### Minimum direct gap of AlGaO3 (R3) as a function of biaxial strain in the (0001) plane

For AlGaO3 (R3), the minimum direct gap depends on biaxial strain in the (0001) plane. Which value gives 3.34 eV, within 0.03 eV? PBE calculations in VASP 6.6.1 decide. Only a limited set of settings is available. It consists of 0, +0.75, +1.5 and +2.25 %.

Run one is at +2.25 %. It yields 3.15 eV.

At the end of the range, the first run gave a value that is too low. That leaves settings on one side only. Next is +0.75 %, which gives 3.53 eV.

The linear estimate from the last two runs is +1.50 %. Nearest to that is +1.5 %, which gives 3.35 eV.

This is within the tolerance. The search ends.